For Ag3Pt (Cu3Au type), the biaxial strain in the (001) plane is sought at which the density equals 12.87 g/cm³ within a tolerance of 0.01 g/cm³. The density is calculated with r2SCAN using VASP. Calculations are available only at 0, +0.75, +1.5 and +2.25 %.

A first calculation at 0 % yields 12.91 g/cm³. Stretching a crystal usually lowers its density, as is known. As the value so far is too high, the search continues with +0.75 %, which produces 12.88 g/cm³. With this result inside the tolerance, the search is complete after two runs.